# In4Ni7Au (P-6m2): adjusting pressure to reach a given mean nearest-neighbour distance

At what pressure does the mean nearest-neighbour distance of In4Ni7Au (P-6m2) reach 2.4741 Å, within 0.0030 Å? We answer this with PBEsol calculations in Quantum ESPRESSO 7.5. Only 0, 4, 8, 12 and 16 GPa can be used as settings for the runs.

A first calculation at 0 GPa yields 2.5166 Å.

So far the result is too high, and pressure usually brings the atoms closer together. That points to 8 GPa, which gives 2.4811 Å.

That step went the right way but not far enough, so we moved on to 16 GPa, which gives 2.4505 Å.

Between 8 GPa and 16 GPa the target must be crossed, so 12 GPa comes next. It gives 2.4656 Å.

No available setting hits 2.4741 Å closely enough. It sits between the values for the neighbouring settings 8 GPa and 12 GPa, with 8 GPa the closer at 2.4811 Å. A linear estimate between the two reaches the target at about 9.8 GPa.